Screening crystals of space group R-3m that contain selenium for a particular Young's modulus

One at a time, 8 crystals of space group R-3m that contain selenium are examined with PBE in CP2K to find a crystal whose Young's modulus comes to 70.4 GPa, within 1.0 GPa.

Each candidate's volume per atom is known from earlier work of this kind and is shown in the following table.

```
candidate  volume per atom (Å³)
Ge2SeS                    21.47
Pb7Se3S4                  28.29
Pb2TeSe                   32.58
LiAsSe2                   21.05
Sn2SeS                    26.73
Sn2TeSe                   30.62
Ge2TeSe                   25.05
Pb2SeS                    28.50
```

For crystals of space group R-3m that contain selenium, earlier work suggests a general tendency: where the volume per atom is larger, the Young's modulus is mostly lower. The search makes use of this.

The first calculation, for LiAsSe2, yields 72.7 GPa. The result exceeds the target, and the search turns to a larger volume per atom. The choice is Ge2SeS, at 21.47 Å³, which yields 112.5 GPa. Here the rule of thumb fails: Ge2SeS moves the result away from the target, showing that the volume per atom does not tell the whole story. The search carries on. Since the value is too high, the next candidate should have a larger volume per atom. Pb2TeSe, with 32.58 Å³, gives 65.4 GPa. The target should lie near a volume per atom of 31.40 Å³, by a straight line through the last two results. Sn2TeSe has 30.62 Å³, the nearest value left. The calculation gives 70.9 GPa. This is the crystal the search was meant to find, and it took four runs to reach it.